The question here is which of 11 crystals of space group P312 that contain oxygen has a lattice parameter a of 5.111 Å, within 0.010 Å. We calculate the lattice parameter a for one candidate at a time with PBE in GPAW. The table below gives the mean atomic mass of each candidate, which is known beforehand.

\begin{tabular}{lr}
\hline
candidate & mean atomic mass (u) \\
\hline
LaTiTaO6 & 51.5 \\
MoSnPbO6 & 57.5 \\
SrMoGeO6 & 39.1 \\
MoGePbO6 & 52.4 \\
LaTiSbO6 & 44.9 \\
PbBiSbO6 & 70.4 \\
SrMoSnO6 & 44.3 \\
NbPbAsO6 & 52.3 \\
CaMoGeO6 & 33.9 \\
AlInCu2O4 & 41.6 \\
NbGeAsO6 & 37.4 \\
\hline
\end{tabular}

Earlier results for crystals of space group P312 that contain oxygen show that those with a higher mean atomic mass mostly have a larger lattice parameter a. We use that to pick the next candidate. We start with AlInCu2O4, which gives 5.398 Å. Too high, so the next candidate should have a lower mean atomic mass. We take NbGeAsO6 (37.4 u) and get 5.154 Å. To bring the value down, we choose a crystal with a lower mean atomic mass, namely CaMoGeO6 (33.9 u). The result is 5.108 Å. So this crystal matches within the tolerance, and the search stops here.